In this protocol the transverse speed of sound of 10 crystals of four elements is calculated one crystal after the other with PET-OMat-S+D3(BJ) in UPET 0.3.1 until one of them reaches 6.091 km/s within 0.050 km/s. The following table lists the mean nearest-neighbour distance of each candidate, as known from earlier calculations.

<table>
<tr><th>candidate</th><th>mean nearest-neighbour distance (Å)</th></tr>
<tr><td>AlGaB2N4 (Cm)</td><td>1.666</td></tr>
<tr><td>MgAlSe2I (P2/m)</td><td>2.595</td></tr>
<tr><td>AlGa2SbP2 (Cm)</td><td>2.401</td></tr>
<tr><td>LaFe2BiO6 (R3)</td><td>2.075</td></tr>
<tr><td>Ga4In2Sb3As3 (P3m1)</td><td>2.549</td></tr>
<tr><td>MgCdSn2P4 (I-4)</td><td>2.522</td></tr>
<tr><td>Al6SbAs3P2 (Cm)</td><td>2.420</td></tr>
<tr><td>LiAgB2S4 (I-4)</td><td>2.062</td></tr>
<tr><td>Al3GaIn2Sb6 (C2)</td><td>2.688</td></tr>
<tr><td>GaIn5As5P (P3m1)</td><td>2.576</td></tr>
</table>

The choice of candidate follows a trend seen in earlier results for crystals of four elements: where the mean nearest-neighbour distance is larger, the transverse speed of sound is mostly lower.

The search starts with Al6SbAs3P2, whose transverse speed of sound is calculated to be 3.332 km/s.

To raise the value toward the target, a crystal with a smaller mean nearest-neighbour distance is chosen next: AlGaB2N4, at 1.666 Å, which gives 6.099 km/s.

The crystal therefore matches the target within the tolerance and is the one the search was looking for.